Finding the thickness of a film with (110) faces at which BAs (zinc blende) reaches a target mean nearest-neighbour distance

We seek the thickness of a film with (110) faces at which the mean nearest-neighbour distance of BAs (zinc blende) reaches 2.053 Å within 0.002 Å, using calculations with r2SCAN in VASP 6.6.1. Calculations are available only at 6.8, 11.8, 16.9 and 22 Å.

We start at 22 Å, which gives 2.057 Å. The value from the first run, made at an extreme setting, exceeds the target. The search therefore moves to the settings on one side, starting with 11.8 Å, which gives 2.045 Å.

Between 11.8 Å and 22 Å the result must pass the target, so we run at 16.9 Å in between, obtaining 2.053 Å. This is within tolerance of the target, and the search ends.

All runs described above are listed below in the order in which they were performed.

| thickness (Å) | mean nearest-neighbour distance (Å) |
|---|---|
| 22 | 2.057 |
| 11.8 | 2.045 |
| 16.9 | 2.053 |